### Finding the biaxial strain in the (0001) plane that gives Al3AsP2 (P3m1) a chosen mean nearest-neighbour distance

At what biaxial strain in the (0001) plane does the mean nearest-neighbour distance of Al3AsP2 (P3m1) reach 2.372 Å, within 0.001 Å? Calculations with LDA in GPAW 26.7.0 answer this. For this search, the available settings are 0, +0.8, +1.6 and +2.4 %. Values in between cannot be calculated.

Run one is at 0 %. It yields 2.367 Å.

Our value is too low. Because stretching a crystal usually moves its atoms apart, the search moves toward +1.6 %. That run gives 2.376 Å.

By a straight line through the last two points, the target lies at about +0.89 %. The run at +0.8 %, the nearest setting, gives 2.371 Å.

That is close enough to 2.372 Å. The search stops after three runs.

All runs so far appear in the next table. They are given in the order in which they were made.

```json
[
  {"strain (%)": 0, "mean nearest-neighbour distance (Å)": 2.367},
  {"strain (%)": 1.6, "mean nearest-neighbour distance (Å)": 2.376},
  {"strain (%)": 0.8, "mean nearest-neighbour distance (Å)": 2.371}
]
```